## Selection among crystals that contain molybdenum by formation energy

Calculations with PBEsol in SIESTA are carried out on 10 crystals that contain molybdenum, one at a time, to find one with a formation energy of -0.5663 eV/atom, within 0.1000 eV/atom.

The following table gives the mean nearest-neighbour distance of each candidate, taken from previous calculations.

| candidate | mean nearest-neighbour distance (Å) |
|---|---|
| VWMo2Si8 (I-4m2) | 2.570 |
| CaMoPb2O6 (Fm-3m) | 2.142 |
| MoSO (Cmmm) | 2.114 |
| RuMo2 (I4/mmm) | 2.662 |
| Ta2MoO8 (Cmm2) | 1.888 |
| TiMoN2 (P-3m1) | 2.131 |
| CaMoO4 (I4_1/a) | 1.894 |
| BaSrMo2O6 (P4/mmm) | 2.148 |
| Pt2MoSi3 (Pmc2_1) | 2.445 |
| TaW2Mo (Pmmm) | 2.746 |

In earlier results for crystals that contain molybdenum, those with a larger mean nearest-neighbour distance have mostly shown a higher formation energy. The search makes use of this relation when selecting candidates.

The first candidate is TaW2Mo, whose formation energy comes out as -0.1137 eV/atom. The target has been exceeded, which calls for a smaller mean nearest-neighbour distance. The next candidate is RuMo2, with 2.662 Å, and the result is 0.2334 eV/atom. The result for RuMo2 moved away from the target, contrary to the rule of thumb, which shows that the mean nearest-neighbour distance is not the only factor. The search continues. Since the result exceeds the target, the next candidate should have a smaller mean nearest-neighbour distance. Pt2MoSi3, at 2.445 Å, is selected and yields -0.6775 eV/atom. From the last two results, a linear estimate indicates a mean nearest-neighbour distance of approximately 2.471 Å. The next candidate is therefore VWMo2Si8 (2.570 Å), with the result -0.5468 eV/atom. This crystal is therefore the one sought, and the search ends after four runs.